**Screening crystals of space group R-3m for a target density**

Question: which of 13 crystals of space group R-3m has a density of 12.72 g/cm³, within 0.30 g/cm³? The density is calculated for one candidate at a time with PBEsol in the unnamed plane-wave code.

Each candidate's mean atomic mass is available beforehand, as listed here.

```
candidate,mean atomic mass (u)
Hf2C,123.00
Ru,101.07
TlBiTe2,167.14
CaIrN2,65.08
LiAuBr2,90.93
Tl,204.38
BiTe,168.29
B4C,11.05
SnO2,50.24
WSe2,113.93
Y,88.91
Au,196.97
Ag,107.87
```

As earlier results for crystals of space group R-3m show, a higher mean atomic mass usually means a higher density. Candidates are chosen with this in mind. Run 1: SnO2, with 6.35 g/cm³. Since the result falls short, Hf2C is chosen for its higher mean atomic mass of 123.00 u. Result: 12.82 g/cm³. At 12.82 g/cm³, Hf2C satisfies the target in two runs.